# Finding the biaxial strain in the (001) plane that gives Pt (fcc) a set mean nearest-neighbour distance

We calculate the mean nearest-neighbour distance of Pt (fcc) with PBE in GPAW at several values of the biaxial strain in the (001) plane until it equals 2.76 Å within 0.01 Å. The search is restricted to the settings -1.5, -1, -0.5 and 0 %.

The run at 0 % comes out at 2.81 Å. The current value is too high. As stretching a crystal usually moves its atoms apart, −1 % is the setting to try next. It gives 2.78 Å. The last two runs, joined by a straight line, point to about −1.67 %. At −1.5 %, the closest available, the result is 2.76 Å. This lies within the tolerance. Done after three runs.